Among 15 crystals that contain indium, we look for a band gap of 3.07 eV, within 0.10 eV, and run PBE0@PBE in GPAW on one candidate at a time. We take the crystal structures as relaxed with PBEsol and do not relax them again. The table lists the mean atomic mass of each candidate, which is already known.

| candidate | mean atomic mass (u) |
|---|---|
| Al2In3N5 (Cm) | 47 |
| Y3Al2GaIn2N8 (Cm) | 46 |
| GaIn2P3 (Imm2) | 65 |
| GaInBi2O6 (P-6m2) | 70 |
| InAgO2 (R-3m) | 64 |
| AlIn3Sb4 (Pmm2) | 107 |
| AlInAs2 (P-4m2) | 73 |
| Ga3InO6 (R3) | 42 |
| InAlN2 (Pm) | 42 |
| Al3Ga3In2N8 (Pm) | 39 |
| AlInS3 (R3c) | 48 |
| Na5InS4 (P2_1/m) | 36 |
| YAlInN3 (I4mm) | 45 |
| AlGaIn2P4 (I-4) | 56 |
| In4N3Cl3 (Cm) | 61 |

Among crystals that contain indium, a higher mean atomic mass mostly goes with a smaller band gap, according to earlier results. The search uses this to pick the next candidate.

InAgO2 comes first and gives 2.27 eV. Since the value lies below the target, we choose a lower mean atomic mass and calculate Al2In3N5 (47 u), which gives 2.37 eV. The value falls short, so we move to Na5InS4, with a lower mean atomic mass of 36 u. It returns 3.72 eV. Too high. The next candidate, Y3Al2GaIn2N8, has a higher mean atomic mass (46 u) and yields 3.09 eV. The search therefore ends with this crystal after four runs.